### Searching among tungsten-doped crystals that contain carbon for a target substitution energy

We want a crystal with a substitution energy of 1.87 eV, within 0.08 eV, from a list of 15 tungsten-doped crystals that contain carbon. Method: PBEsol, program: VASP, one candidate per run.

For a start, here is the change in volume per atom of each candidate from earlier calculations.

```
candidate	crystal structure	defect	change in volume (%)
VRuCN	P3m1	W-doped, cell of 32 atoms	1.28
Sc6AlInC2	P4/mmm	W-doped, cell of 30 atoms	-2.04
HfMoCN	P-6	W-doped, cell of 36 atoms	0.04
MoC	WC type	W-doped, cell of 36 atoms	0.09
TiTa2MoC2	P3m1	W-doped, cell of 24 atoms	-0.15
VAlC2	P3m1	W-doped, +2% biaxial strain in the (0001) plane, cell of 32 atoms	0.76
Zr2TaC2N	I4/mmm	W-doped, cell of 30 atoms	-1.57
HfTi3CN	Amm2	W-doped, cell of 24 atoms	-1.86
HfTaC2	R-3m	W-doped, cell of 28 atoms	-0.58
TiCrC2	R-3m	W-doped, cell of 28 atoms	2.18
ZrNbC2	R-3m	W-doped, cell of 28 atoms	-0.68
Nb3CN2	P-6m2	W-doped, cell of 24 atoms	-0.68
Ti2Nb2CN3	I4/mmm	W-doped, cell of 32 atoms	-0.50
Zr3HfC4	Pm-3m	W-doped, cell of 32 atoms	-1.41
Hf4CN	Cmmm	W-doped, cell of 24 atoms	-1.72
```

In earlier results for tungsten-doped crystals that contain carbon, those with a larger change in volume per atom mostly showed a lower substitution energy. So we lean on the change in volume per atom when choosing.

Run 1 is W-doped Zr2TaC2N, and the substitution energy comes out as 2.14 eV. Too high, so we chose W-doped ZrNbC2, with a larger change in volume per atom of -0.68 %. It gives 1.27 eV. From a straight line through the last two results, we'd want a change in volume per atom near -1.29 %. W-doped Zr3HfC4 comes nearest (-1.41 %) and gives 1.84 eV. So this crystal is the one the search was after. Done after three runs.